# Selecting among crystals of space group Pm-3m by their Young's moduli

Using VASP at the PBEsol level, I search 11 crystals of space group Pm-3m for a Young's modulus of 250 GPa, with a tolerance of 9 GPa, calculating one candidate at a time. The table gives the volume per atom of every candidate, as obtained in earlier calculations.

```
candidate,volume per atom (Å³)
KNa3Br4,28.712
Ba4SeS3,32.608
Ca3PCl3,25.436
Ag4BrCl3,20.881
Ba3CaS4,29.796
LuTi3H8,7.700
Cr4CN3,8.251
Ba3CdO4,18.993
Y3PbC,22.898
LaSc3P4,20.488
YRh3B,14.287
```

Among crystals of space group Pm-3m, a larger volume per atom has mostly gone with a lower Young's modulus in earlier results, and I rely on this to choose among the candidates. I start with LaSc3P4, whose Young's modulus comes out as 139 GPa. The result falls short of the target. I therefore choose Cr4CN3, whose volume per atom is smaller at 8.251 Å³, and obtain 349 GPa. A straight line through the last two results puts the target at a volume per atom of about 14.020 Å³. Of the remaining candidates, YRh3B (14.287 Å³) comes closest and gives 251 GPa. This crystal matches the target of 250 GPa within the tolerance, so it is the one I was looking for. The search took three runs.